At which pressure does the mean nearest-neighbour distance of Y2Br3N (Ibam) reach 2.5244 Å? A deviation of 0.0020 Å is allowed. The runs use PBEsol in VASP 6.6.1. The settings at which a calculation may be performed are restricted to 0, 1.5, 3 and 4.5 GPa.

A first calculation at 1.5 GPa gives 2.5469 Å. So far the result was too high. It is known that pressure usually brings the atoms closer together. That pointed to 3 GPa as the next setting. The run gave 2.5358 Å.

A linear estimate puts the target near 4.5 GPa. The nearest setting available is 4.5 GPa. There the result is 2.5256 Å. The target is met within the tolerance. That ends the search after three runs.